# Matching a wanted elastic constant C44 within crystals of space group Pm-3m

The elastic constant C44 of 11 crystals of space group Pm-3m is to be calculated with PET-OMat-S in UPET, one candidate at a time, until one meets 18 GPa within 4 GPa. For each candidate, the mean nearest-neighbour distance has already been calculated, and these values are collected in the following table.

| candidate | mean nearest-neighbour distance (Å) |
|---|---|
| Mn15Co | 2.45 |
| ZnRu3N | 2.17 |
| ZnIr3N | 2.21 |
| Lu3TlC | 2.59 |
| SrCo3O4 | 2.30 |
| ZnSn3S4 | 2.85 |
| Sc4CN3 | 2.28 |
| Al8Pt5Ru3 | 2.63 |
| V4CN3 | 2.07 |
| SrCd3Se4 | 2.96 |
| TlCo3N | 2.11 |

For crystals of space group Pm-3m, earlier results indicate that the elastic constant C44 is mostly lower where the mean nearest-neighbour distance is larger, and the search made use of this.

1. Starting with Mn15Co, the calculated elastic constant C44 is 115 GPa.
2. With the result too high, the search moves to SrCd3Se4, whose mean nearest-neighbour distance of 2.96 Å is larger, and obtains 22 GPa.

Since this result lies within the tolerance, the crystal is the one sought, and no further candidates were needed.